We look for the biaxial strain in the (001) plane that gives BPO4 (I-4) a density of 2.71 g/cm³, within 0.01 g/cm³. Each run is a PBEsol calculation in VASP. Runs were possible at a fixed set of settings only. These were -1.6, -0.8, 0, +0.8 and +1.6 %.

The first run is at -1.6 %. It gives 2.80 g/cm³. It is known that stretching a crystal usually lowers its density. With the value too high, the search turns to 0 %. The result there is 2.74 g/cm³. Draw a straight line through the last two points. It reaches the target near +0.80 %. At +0.8 %, the nearest option, the result is 2.71 g/cm³. That is within the tolerance, and the search ends.

Here are all the runs from this search, in the order they were carried out.

```
strain (%)  density (g/cm³)
-1.6                   2.80
0                      2.74
0.8                    2.71
```